The question is which pressure brings the lattice parameter c of KBiO2 (R-3m) to 18.246 Å, within 0.040 Å. Calculations with PBEsol in the unnamed plane-wave code answer it. The available settings are 0, 2.5, 5 and 7.5 GPa. No others can be run.

At 5 GPa, the first result is 18.152 Å. So far the result is too low. Since pressure usually shortens the lattice parameters, the next setting is 2.5 GPa. It gave 18.376 Å. No available setting hits 18.246 Å within the tolerance. The target lies between the results for 2.5 GPa and 5 GPa. The closest is 5 GPa, with 18.152 Å. Interpolating linearly between 2.5 GPa and 5 GPa gives about 4.0 GPa.